For TiSi (Pnma), the mean nearest-neighbour distance depends on thickness of a film with (100) faces. Which value gives 2.462 Å, within 0.001 Å? PET-MAD-S 1.6 calculations in UPET decide. The choice of settings is fixed. Calculations can be done at 6.5, 9.8, 13.1 and 16.3 Å, and at no other values.

The search begins at 6.5 Å, with a result of 2.442 Å. Because the first run sat at the end of the range and came out too low, only one side can be searched. 9.8 Å is tried next. It yields 2.453 Å. That step went the right way, but not far enough. So 13.1 Å, further on, comes next. It gives 2.459 Å. Still short of the target. Going further, to 16.3 Å, gives 2.462 Å. Close enough. The target of 2.462 Å is reached, and the search ends after four runs.